Screening crystals of space group P3m1 for a target Fermi velocity

The aim here is to find which of 11 crystals of space group P3m1 has a Fermi velocity of 1.281 ×10⁵ m/s within 0.080 ×10⁵ m/s, calculating the Fermi velocity with LDA (VWN) in FLEUR MaX-R8.1 for one candidate at a time. The calculations start from structures that had already been relaxed with PBE+D3(BJ).

The mean atomic mass, already known for each candidate, is listed in the following table.

| candidate | mean atomic mass (u) |
|---|---|
| AuSbPF | 92 |
| HfTeS | 113 |
| NbSbBr | 98 |
| VAsCl | 54 |
| HfTeSe | 128 |
| NbPBr | 68 |
| TiTeSe | 85 |
| NbBiBr | 127 |
| SnTeSe | 108 |
| NbAsBr | 83 |
| CdHgAsCl | 106 |

Among crystals of space group P3m1, a higher mean atomic mass has mostly gone along with a higher Fermi velocity in earlier results, which served as a guide in this search.

1. Starting with CdHgAsCl, the calculation yields 3.699 ×10⁵ m/s.
2. Since the result lies above the target, the next candidate has a lower mean atomic mass. It is NbPBr, at 68 u, and it gives 2.954 ×10⁵ m/s.
3. To bring the value down, the search moves to a lower mean atomic mass and takes VAsCl (54 u), which gives 1.313 ×10⁵ m/s.

That matches 1.281 ×10⁵ m/s within the tolerance, so this crystal is the one being looked for.